Which of 13 films that contain oxygen has a work function of 3.987 eV, within a tolerance of 0.100 eV? To answer this, the work function of individual candidates is calculated in turn with PBEsol in the unnamed plane-wave code.

Earlier calculations provide the mean nearest-neighbour distance for every candidate. These values are collected below.

\begin{tabular}{lrrr}
\hline
candidate & crystal structure & film & mean nearest-neighbour distance (Å) \\
\hline
Na2LiNi3O6(001) & P-1 & 12.4 Å & 1.9518 \\
SbO2(001) & C2/c & 6.5 Å & 1.9487 \\
AlWO4(010) & P2\_1/c & 6.8 Å & 1.8471 \\
VO2(101) & rutile & 9.5 Å & 1.7877 \\
Ca4Bi2O(100) & I4/mmm & 7.0 Å & 2.6774 \\
Ba2CuO3(100) & Immm & 5.6 Å & 2.1047 \\
Mo2O3(10-11) & R-3c & 9.7 Å & 1.9872 \\
Mg3NiO4(10-10) & – & 12 Å, Ni at the surface & 1.9462 \\
Na2GaCoO4(010) & C2/m & 4.4 Å & 1.9648 \\
Zr3O2(10-11) & R-3c & 9.2 Å & 2.1722 \\
CrIn2TeO8(010) & Cmmm & 6.9 Å & 1.9569 \\
Sc6In2O(111) & Fm-3m & 5.1 Å & 2.4034 \\
LiNiSO(11-20) & P3m1 & 6.0 Å & 1.9265 \\
\hline
\end{tabular}

Among films that contain oxygen, a larger mean nearest-neighbour distance has generally been found to accompany a smaller work function in earlier results. The selection of candidates is guided accordingly.

1. For LiNiSO(11-20), the first crystal considered, the work function comes out as 4.984 eV.
2. Since the result exceeds the target, the next candidate is chosen with a larger mean nearest-neighbour distance. This is Zr3O2(10-11), with a mean nearest-neighbour distance of 2.1722 Å, and its calculation yields 2.963 eV.
3. A straight line through the last two results places the target at a mean nearest-neighbour distance of about 2.0477 Å. Of the remaining candidates, Ba2CuO3(100) comes nearest, with 2.1047 Å, and it gives 2.905 eV.
4. The result for Ba2CuO3(100) moved away from the target, contrary to the rule of thumb, which shows that the mean nearest-neighbour distance is not the only factor. Since the result falls short of the target, the next candidate is chosen with a smaller mean nearest-neighbour distance. This is Mg3NiO4(10-10), with a mean nearest-neighbour distance of 1.9462 Å, and its calculation yields 5.554 eV.
5. The straight line defined by the last two results reaches the target at a mean nearest-neighbour distance of approximately 2.0400 Å. The next calculation is therefore made for Mo2O3(10-11), whose mean nearest-neighbour distance of 1.9872 Å is closest, and gives 3.969 eV.

The result matches the target of 3.987 eV within the tolerance, so this crystal is identified as the one sought.